This example asks at which strain along [11-20] under uniaxial stress the mean nearest-neighbour distance of ZrTaN2 (P-6m2) equals 2.2276 Å, to within 0.0008 Å. We answer it by calculations in the unnamed plane-wave code with PBE. Calculations are available only at the following settings: -2.25, -1.5, -0.75 and 0 %.

The search begins at 0 %, where the result is 2.2323 Å.

The value so far is too high. Since stretching a crystal usually moves its atoms apart, the next setting should lie on the side this indicates, so we try -0.75 %. It gives 2.2270 Å. This lies close enough to the target, and we stop here.